The search covers 10 crystals with the cubic perovskite structure for a minimum direct gap of 2.593 eV, within 0.090 eV. Each candidate is run separately with LDA (VWN) in FLEUR MaX-R8.1. Before these calculations, the crystal structures had been relaxed with r2SCAN.

Known mean atomic mass of the candidates:

| candidate | mean atomic mass (u) |
|---|---|
| CsCdBr3 | 97 |
| RbTaO3 | 63 |
| CsHgF3 | 78 |
| TaAgO3 | 67 |
| KSnI3 | 108 |
| YAlO3 | 33 |
| CsPbI3 | 144 |
| CsGeBr3 | 89 |
| CsGeI3 | 117 |
| CsSnBr3 | 98 |

For crystals with the cubic perovskite structure, earlier results suggest that the minimum direct gap is mostly smaller where the mean atomic mass is higher, so the choice follows the mean atomic mass. KSnI3 comes first. Its minimum direct gap is 0.308 eV. Since the result falls short of the target, the next candidate is chosen with a lower mean atomic mass. This is YAlO3, with a mean atomic mass of 33 u, and its calculation yields 3.385 eV. Linear estimate: a mean atomic mass of about 52 u. Nearest remaining candidate RbTaO3 (63 u), result 2.435 eV. Outcome: none. By the search rule and the results so far, the mean atomic mass should lie between 33 u and 63 u. No remaining candidate has a mean atomic mass in that interval. The nearest value came from RbTaO3 (2.435 eV).